Among 10 crystals that contain niobium, we seek a refractive index of 1.981, within 0.030. Each trial is one PBEsol calculation in VASP.

Start from band gap, known for each candidate from earlier calculations.

| candidate | band gap (eV) |
|---|---|
| NbVBi2O8 (I-4m2) | 2.61 |
| ScNbPb2O6 (Pmm2) | 2.30 |
| KNbO3 (R-3) | 3.95 |
| Ba2SrCaNb2O9 (P-3m1) | 2.99 |
| YNbO4 (Cmmm) | 2.30 |
| TaNbAg2O6 (R-3) | 1.37 |
| NbAg3Se4 (P-43m) | 1.39 |
| YNbO4 (I4_1/a) | 3.83 |
| CaNbNO2 (P4mm) | 1.54 |
| Nb4Co4SiGe3 (P-43m) | 1.01 |

Use the trend found earlier for crystals that contain niobium: a larger band gap mostly means a lower refractive index.

1. The first candidate is CaNbNO2, with a refractive index of 2.323.
2. To bring the value down, we choose a larger band gap. ScNbPb2O6 has 2.30 eV and gives 2.561.
3. With ScNbPb2O6, the result departs from the target despite the rule of thumb. Band gap is therefore not everything, and we proceed. Since the value is too high, Ba2SrCaNb2O9 follows, its band gap being larger at 2.99 eV. It yields 2.128.
4. Since the value is too high, YNbO4 (I4_1/a) follows, its band gap being larger at 3.83 eV. It yields 2.207.
5. YNbO4 (I4_1/a) goes the wrong way, contrary to the rule of thumb. So band gap is not the whole story. We go on. To bring the value down, we choose a larger band gap. KNbO3 has 3.95 eV and gives 1.963.

This crystal meets the tolerance and ends the search.